The biaxial strain in the (100) plane at which the minimum direct gap of TiSiO4 (P2) comes to 6.024 eV, within 0.010 eV, is sought. Calculations were performed with B3LYP in VASP. Prior to these calculations, all structures were relaxed with PBEsol. No settings other than -3, -1.5, 0, +1.5 and +3 % were considered in the calculations.

The first run, at −3 %, gives 6.049 eV. The extreme setting used first gave too high a value. Consequently, only the settings on one side were left to be tried, and the run with 0 % followed, yielding 5.964 eV.

By a linear estimate from the last two runs, the target lies at about −2.1 %. The run is made at the nearest available setting, −1.5 %, and gives 6.020 eV. The target 6.024 eV is thereby reached within the tolerance, and no further runs were made.